### The strain along [001] under uniaxial stress that gives Ti2SnPb3O9 (Cm) a chosen band gap

The question here is at which strain along [001] under uniaxial stress the band gap of Ti2SnPb3O9 (Cm) reaches 2.62 eV, within 0.01 eV. It is answered with r2SCAN calculations in VASP 6.6.1. For this question the available runs cover -4.5, -3, -1.5 and 0 % only.

A first calculation at 0 % returns 2.71 eV. Too high at the extreme setting, so the next run moves inward. At -1.5 % the result is 2.69 eV. Still short of the target after a step in the right direction, the next run goes on to -3 % and gives 2.66 eV. Taking a straight line through the previous two runs, the target falls at about -5.0 %, and the closest setting that can be used, -4.5 %, produces 2.62 eV. With this the result falls inside the tolerance, so no further runs are needed.